Target: a mean nearest-neighbour distance of 2.590 Å for CuAg (P2_1/m), with a tolerance of 0.001 Å. The setting to vary is the strain along [001] under uniaxial stress, and the calculations use r2SCAN in VASP. The settings available for the runs are -1.5, -0.75, 0, +0.75 and +1.5 %, and no others.

We start at 0 % and get 2.582 Å.

The value so far is too low. Since stretching a crystal usually moves its atoms apart, we move to +0.75 %, which gives 2.586 Å.

Following a straight line through the two latest results, the target should lie near +1.50 %. The run at +1.5 %, the nearest setting, gives 2.592 Å.

No setting meets the tolerance. The target 2.590 Å falls between +0.75 % and +1.5 %, two neighbouring settings, and the closer of the two is +1.5 % at 2.592 Å. Interpolating linearly between them gives about +1.25 %.